## Search over the biaxial strain in the (001) plane for a target mean nearest-neighbour distance of Nd2MgCu2 (P4/mbm)

We searched for the biaxial strain in the (001) plane that brought the mean nearest-neighbour distance of Nd2MgCu2 (P4/mbm) to 2.877 Å, within 0.002 Å, using MACE-MPA-0 calculations performed with MACE. The grid of settings comprised -2.4, -1.6, -0.8 and 0 % only.

A first calculation was made at -1.6 % and gave 2.848 Å. The value obtained so far was too low. Since stretching a crystal usually moves its atoms apart, the next run used -0.8 %, which gave 2.862 Å. From the last two points, a linear estimate put the target at roughly +0.06 %. The closest setting, 0 %, was used next and gave 2.877 Å. With this result inside the tolerance, the search ended.